### Search among crystals that contain molybdenum by bulk modulus

Sought is the one among 11 crystals that contain molybdenum whose bulk modulus equals 56.1 GPa within 0.3 GPa. Each candidate is calculated in turn with PET-OMat-S+D3(BJ) using UPET 0.3.1.

From earlier calculations, the formation energy of every candidate is already known, as listed below.

```
candidate     structure  formation energy (eV/atom)
Mo2TeSeS2            Cm                       -0.73
WMo3Se2S6            Cm                       -0.91
MoTeS               R3m                       -0.60
W2Mo2Te3Se5        P3m1                       -0.43
Mo2TeSe3          P-6m2                       -0.56
WMo3Se2S6         P-6m2                       -0.89
W3MoTe4Se4           Pm                       -0.34
WMoSe3S          Pmn2_1                       -0.71
MoTeSe             Pnma                       -0.47
W3MoTe2Se4S2         Pm                       -0.55
MoSeS               R3m                       -0.84
```

For crystals that contain molybdenum, earlier results point to a trend: a higher formation energy mostly comes with a lower bulk modulus. The choice of candidates follows it.

The search begins with WMo3Se2S6 (P-6m2), which gives 59.7 GPa.

Since the result is too high, the next candidate has a higher formation energy. WMoSe3S, with -0.71 eV/atom, gives 56.1 GPa.

This is the crystal that was looked for, and the search ends here.